Zn5Se2S3 (C2): the share of Se replaced by Te that gives a wanted lattice parameter b

Question: which share of Se replaced by Te gives Zn5Se2S3 (C2) a lattice parameter b of 5.664 Å, to within 0.008 Å? Runs with UPET 0.3.1 at the PET-OMat-S+D3(BJ) level settle it. The calculations are limited to 0, 25, 50, 75 and 100 %.

A first calculation at 0 % yields 5.491 Å. With the first run at an extreme setting and its value too low, the search can only continue to one side. 25 % gives 5.532 Å. Continuing in the same direction to 50 % gives 5.575 Å, since the last step was not enough.

Right direction, too short a step. Going on to 75 % gives 5.617 Å. The step helped but fell short. A run further on, at 100 %, gives 5.659 Å. That is within tolerance, so no further run is needed. The search took five runs.

The full sequence of runs is given below.

| share replaced (%) | b (Å) |
|---|---|
| 0 | 5.491 |
| 25 | 5.532 |
| 50 | 5.575 |
| 75 | 5.617 |
| 100 | 5.659 |